**In search of the right strain along [010] under uniaxial stress: the minimum optical phonon frequency of Mg5Zn2O7 (C2/m)**

At which strain along [010] under uniaxial stress does the minimum optical phonon frequency of Mg5Zn2O7 (C2/m) come to 131 cm⁻¹, within 1 cm⁻¹? I tried to answer this with PBEsol calculations in the unnamed code. Only the following settings could be computed: 0, +1.5, +3 and +4.5 %.

I started at 0 % and got 159 cm⁻¹. At the edge of the available range, the first setting gives a value above the target. The search is thus restricted to one side. Setting +3 % is tried next and yields 148 cm⁻¹. The direction was right, the distance too short. At +4.5 %, further on, I get 131 cm⁻¹. Since this is within the tolerance, there was no need for another run.